Search over biaxial strain in the (0001) plane for a target in-plane stress in Co3RuSi4 (R3)

At which biaxial strain in the (0001) plane does the in-plane stress of Co3RuSi4 (R3) come to -6.46 GPa, to within 0.80 GPa? Calculations with PBE in the unnamed code are used to answer this. Calculations are available only at the following settings: -2, -1, +1 and +2 %.

The first run, at -2 %, gives -8.02 GPa.

So far the result is too low. It is known that more stretching needs more tensile stress. The search therefore moves to -1 %, which yields -3.87 GPa. Although the target of -6.46 GPa lies between the results for -2 % and -1 %, two adjacent settings, neither result is within the tolerance, and no further setting remains. Of the two, -2 % is closer, with -8.02 GPa. A linear estimate places the target at about -1.6 %.